Calculations with WC in SIESTA 5.4.2 are used to locate the biaxial strain in the (0001) plane at which the in-plane stress of GeSb2Te4 (R-3m) reaches -0.564 GPa to within 0.070 GPa. Runs are limited to -1, -0.5, +0.5 and +1 %, and no intermediate settings are available.

At +1 %, the starting point, the result is 0.552 GPa.
So far the value is too high. It is known that more stretching needs more tensile stress. The search therefore moves to +0.5 %, which gives 0.265 GPa.
The last two results define a straight line that meets the target at about -0.94 %. At -1 %, the nearest setting available, the value is -0.721 GPa.
Since the results at -1 % and +0.5 % bracket the target, we choose -0.5 %, which lies between the two, and obtain -0.379 GPa.
The target of -0.564 GPa falls between the results obtained for -1 % and -0.5 %, two adjacent settings, and both miss it by more than the tolerance. The search therefore ends with -1 % as the closest setting, at -0.721 GPa. A straight line through the two results reaches the target near -0.77 %.

The following table collects all of these runs in the sequence in which they were performed.

| strain (%) | in-plane stress (GPa) |
|---|---|
| 1 | 0.552 |
| 0.5 | 0.265 |
| -1 | -0.721 |
| -0.5 | -0.379 |